## A crystal with the target electron affinity among films that contain phosphorus

To find which of 10 films that contain phosphorus has an electron affinity of 3.81 eV within 0.04 eV, I calculated the candidates one by one with PBEsol in VASP.

For reference, the candidates and their band gap, known from earlier calculations, are:

```
candidate        crystal structure                    film  band gap (eV)
AlGaIn3P5(010)                  Cm                   8.1 Å           1.23
AlB3As2P2(010)                  Cm                   6.8 Å           0.33
Hg2PBr(11-20)                  R3m                   8.6 Å           1.16
Al4InAs2P3(100)               Imm2                   4.0 Å           1.76
AlGa4As3P2(100)              I-4m2                   5.9 Å           0.16
Al2BAs2P(010)                    –  11 Å, P at the surface           0.57
Al2AsP(100)                 Pmn2_1                   3.9 Å           2.04
AlP(11-20)                wurtzite                   5.8 Å           1.23
AlIn2AsP2(010)                  Cm                   4.1 Å           1.78
In5SbP4(100)                 I-4m2                   8.5 Å           0.73
```

To choose among the candidates, I relied on earlier results for films that contain phosphorus: in these, the electron affinity is mostly smaller where the band gap is larger. The first candidate is AlB3As2P2(010), whose electron affinity comes out as 4.85 eV. Since the result exceeds the target, the next candidate has a larger band gap. I took AlIn2AsP2(010) (1.78 eV) and obtained 3.70 eV. From a linear estimate based on the last two results, the target corresponds to a band gap near 1.64 eV. The closest remaining candidate is Al4InAs2P3(100), with 1.76 eV. Its result is 3.80 eV. That is within the tolerance of the target, and I stopped the search at this crystal.